Dependence of the transverse strain of ZrS3 (P2_1/m) on strain along [010] under uniaxial stress

Calculations with HSE06+D3(BJ), performed in the unnamed code, are used to determine the strain along [010] under uniaxial stress at which ZrS3 (P2_1/m) attains a transverse strain of −0.8 %, within 0.1 %. Calculations can be carried out only at the following settings: -3, -1.5, +1.5 and +3 %.

A first calculation at −3 % gives a value of 0.7 %. At this stage the result was too high. It is known that a crystal that is stretched in one direction usually shrinks across it. Accordingly, the search moved to +1.5 %, where the calculated value was −0.4 %. Drawing a straight line through the two latest results gives about +3.1 % for the target. The run is made at +3 %, the nearest available setting, and yields −0.8 %. This result lies within the tolerance, and the search ended.